Here we go through 9 crystals of space group Immm, calculating the density of one at a time with PBEsol in VASP, until one reaches 11.62 g/cm³ within 0.30 g/cm³.

Below, each candidate is shown with its mean atomic mass, which is known beforehand.

```
candidate    mean atomic mass (u)
NiW2B2                      89.60
Rb2PtTe2                   124.24
Li2Cu2NCl                   31.74
Li3NiC4                     15.94
MoSn3O8                     48.34
Al2InFe3Co6                 57.49
ZrVSi2                      49.58
Zr4MoN5                     53.09
HfNb2N3                     67.72
```

Earlier work on crystals of space group Immm shows that their densities mostly grow with their mean atomic masses, so the mean atomic mass of a candidate is a fair guide to its density. The search begins with Zr4MoN5. Its calculated density is 7.73 g/cm³. This is too low, so we go to a crystal with a higher mean atomic mass: NiW2B2, whose mean atomic mass is 89.60 u. It gives 14.63 g/cm³. From the last two results, a linear estimate suggests a mean atomic mass of about 73.67 u. We take HfNb2N3, the nearest remaining crystal at 67.72 u, and get 10.38 g/cm³. The search ends here without a match. Going by the results so far and the rule that guided the search, the crystal we want should have a mean atomic mass between 67.72 u and 89.60 u, but none of the candidates we have not yet tried falls in that range. The closest result was that of HfNb2N3, at 10.38 g/cm³.